# Searching crystals that contain magnesium for the desired band gap

This section follows a search through 11 crystals that contain magnesium for a band gap of 4.60 eV, with a tolerance of 0.20 eV, where each candidate was calculated in turn with G0W0@HSE06 in VASP 6.6.1. Each structure entered these calculations after a prior relaxation with PBEsol. Known values of the mean atomic mass for all candidates are collected in the following table.

```
candidate,mean atomic mass (u)
Mg3ZnTe4 (Cm),81.1
Mg2ZnCdTe4 (Cm),92.1
MgZnAl2Ga2O8 (Imm2),29.4
MgGeAs2 (I-42d),61.7
MgZnCd2Te4 (Cm),103.1
Mg2ZnPbTe4 (Cm),103.9
Mg2ZnHgTe4 (Cm),103.1
Mg3ZnGe2O8 (R-3m),29.4
MgAlGaO4 (Imma),26.4
MgZnS2 (P-4m2),38.5
MgZn3Ge2O8 (R-3m),35.3
```

Earlier results for crystals that contain magnesium show that those with a higher mean atomic mass mostly have a smaller band gap, and this guided the choice of candidates.

The first candidate is MgZnCd2Te4, whose band gap comes out as 2.44 eV.

As the result falls short of the target, MgGeAs2, with a lower mean atomic mass of 61.7 u, is calculated next and gives 1.88 eV.

Against the expected trend, the result for MgGeAs2 lies further from the target, a sign that more than the mean atomic mass matters. The search proceeds. Since the result lies below the target, the next candidate has a lower mean atomic mass. It is MgZnAl2Ga2O8, at 29.4 u, and it gives 6.41 eV.

A straight line through the last two results puts the target at a mean atomic mass of about 42.3 u. Of the candidates left, MgZnS2 comes nearest, at 38.5 u, and it gives 4.64 eV.

That matches 4.60 eV within the tolerance, so this crystal is the one being looked for.